# Candidates among crystals that contain nitrogen for a chosen band gap

The search covers 15 crystals that contain nitrogen, and ends when a candidate with a band gap of 2.191 eV, within 0.090 eV, is found. Each PW91 calculation is done in FLEUR. These calculations start from structures that had already been relaxed with PBE. The candidates are listed below with their mean atomic mass, which is already known.

```
candidate          mean atomic mass (u)
Mn2Fe2N (Cmmm)                     47.1
ZrWMo2N4 (P-3m1)                   65.4
ScInN2 (P3m1)                      46.9
Hf5CN4 (I4/m)                      96.0
Ta2W2CN3 (P3m1)                    98.0
NbWCN (P3m1)                       75.7
ScAl2InN4 (Cm)                     33.7
GaAlN2 (P3m1)                      31.2
La3Sn2N3O4 (Immm)                  63.3
YGa2B3N6 (P3m1)                    28.7
MgSnN2 (P3m1)                      42.8
Sc7GaN8 (P2/m)                     31.0
InBN2 (P-4m2)                      38.4
YBe2N2Cl (P-6m2)                   28.4
HfTiCN (P3m1)                      63.1
```

Candidates are picked using a trend seen in earlier results for crystals that contain nitrogen, where a higher mean atomic mass mostly goes with a smaller band gap.

The first candidate is GaAlN2, with a band gap of 2.691 eV.

The value is above the target. The next candidate has a higher mean atomic mass: MgSnN2, at 42.8 u, which gives 0.000 eV.

On a linear estimate, the target corresponds to a mean atomic mass near 33.4 u. Among the remaining crystals ScAl2InN4 is closest, at 33.7 u, and its result is 2.179 eV.

That matches the target of 2.191 eV, and the search stops after three runs.